# The minimum direct gap of crystals of space group P1 that contain oxygen: a targeted search

This page records a search among 9 crystals of space group P1 that contain oxygen for a minimum direct gap of 3.41 eV (tolerance 0.06 eV). Each candidate was calculated individually with PBEsol as implemented in VASP.

The mean nearest-neighbour distance of each candidate is known from earlier calculations and is listed in the table below.

| candidate | mean nearest-neighbour distance (Å) |
|---|---|
| Nb2SbAsO8 | 1.9006 |
| TiGe2S2O4 | 1.8593 |
| Ta2SbAsO8 | 1.9121 |
| Li2H6SeSO10 | 1.3305 |
| SiGe2SnO8 | 1.7162 |
| CdSiGeSnO7 | 1.7619 |
| NaLiLa2Ti4O12 | 1.9790 |
| TiSi2GeN4O2 | 1.7170 |
| V2SbAsO8 | 1.7903 |

Earlier results for crystals of space group P1 that contain oxygen show that those with a larger mean nearest-neighbour distance mostly have a smaller minimum direct gap. This tendency guides the choice of the next candidate. The search begins with Li2H6SeSO10, which gives 4.06 eV. As the result exceeds the target, the search moves to a larger mean nearest-neighbour distance. The next candidate, SiGe2SnO8 (1.7162 Å), yields 3.39 eV. This is the crystal that was looked for, and the search concludes after two runs.